Sought: the thickness of a film with (010) faces at which MgSiN2 (Pna2_1) has an electron affinity of 2.13 eV, within 0.02 eV. Calculated with HSE06@PBE in GPAW 26.7.0. All calculations used structures relaxed earlier with PBE. The available settings are limited to 6.5, 9.7, 13 and 16.2 Å.

The first run, at 13 Å, gives 2.17 eV. This is too high, and one run does not show which way to go. A second run at 9.7 Å gives 2.25 eV. The last step went the wrong way. On the other side, 16.2 Å gives 2.13 eV. The result is within the tolerance, and the search stops.